Finding the pressure that gives MgSe (rock salt) a chosen phonon-limited electron mobility at 300 K

Which pressure gives MgSe (rock salt) a phonon-limited electron mobility at 300 K of 170 cm²/(V s), within 2 cm²/(V s)? We answer this with PBEsol calculations in Quantum ESPRESSO. Mobilities combine HSE06 bands (VASP) with GGA electron–phonon couplings (Quantum ESPRESSO). Here the calculation accepts only a few settings, namely 0, 1.5, 3, 4.5 and 6 GPa.

We start with 4.5 GPa and obtain 178 cm²/(V s).

The value lies above the target. A single run gives no direction, so we add a second run at 6 GPa, which gives 192 cm²/(V s).

If we draw a straight line through the last two results, it hits the target near 3.6 GPa. At 3 GPa, the nearest setting, we obtain 169 cm²/(V s).

This is within the tolerance, so the search stops here.